Finding the biaxial strain in the (0001) plane that gives C (P6_3/mmc) a desired volume per atom

Using VASP with rev-vdW-DF2, we looked for the biaxial strain in the (0001) plane at which C (P6_3/mmc) attains a volume per atom of 9.20 Å³, accepting results within 0.03 Å³. Runs are available at -1.2, 0, +1.2 and +2.4 % and at no other settings.

At +1.2 %, the starting point, the result is 8.97 Å³. The value so far is too low. Since stretching a crystal usually gives it more volume, the next run moved to +2.4 %, which gave 9.20 Å³. This meets the target of 9.20 Å³ within the tolerance, which concludes the search.